This search goes through 13 crystals of three elements to find one with a band gap of 3.9 eV within 0.2 eV. Candidates are calculated one by one using G0W0@PBE in VASP 6.6.1. The crystal structures had been relaxed with PBEsol before these calculations.

Each candidate comes with a known mean atomic mass, listed below.

```
candidate         structure  mean atomic mass (u)
LiAlH4               I4_1/a                  6.33
Al3InSb4              P-43m                 85.35
RbKS3                Cmc2_1                 44.15
GaAl3N4               P-4m2                 25.84
Li5TaO5                C2/m                 26.88
SiPbC2               P6_3mc                 64.83
ZrSnO4               P2_1/c                 45.66
MgZnO2                 R-3m                 30.42
TaAlO4                P-4m2                 45.32
LaAlO3     cubic perovskite                 42.78
AlBN2                Pmn2_1                 16.45
KZnF3      cubic perovskite                 32.29
Ag2PtF6               P-3m1                 58.31
```

Earlier results for crystals of three elements show that those with a higher mean atomic mass mostly have a smaller band gap. We use this to guide the choice.

The first candidate is ZrSnO4, and its band gap comes out as 4.3 eV. Since the result is too high, the next candidate should have a higher mean atomic mass. We take SiPbC2 (64.83 u) and get 1.3 eV. Too low. We pick Ag2PtF6, whose mean atomic mass is lower at 58.31 u, and obtain 3.9 eV. That matches the target within the tolerance, and the search ends with this crystal.